Target: an in-plane stress of -2.664 GPa (tolerance 0.500 GPa) for Si3Ge2SnC2 (Pm), adjusted through the biaxial strain in the (010) plane. Method: r2SCAN, VASP. Within this data set, the setting takes the values -1.6, -0.8, +0.8 and +1.6 % only.

A first run was made at -1.6 %. It gives -4.788 GPa.
The value obtained so far is too low, and more stretching needs more tensile stress. The search therefore moved to -0.8 %, where the result is -2.350 GPa.
This meets the target within the tolerance, so the search terminates.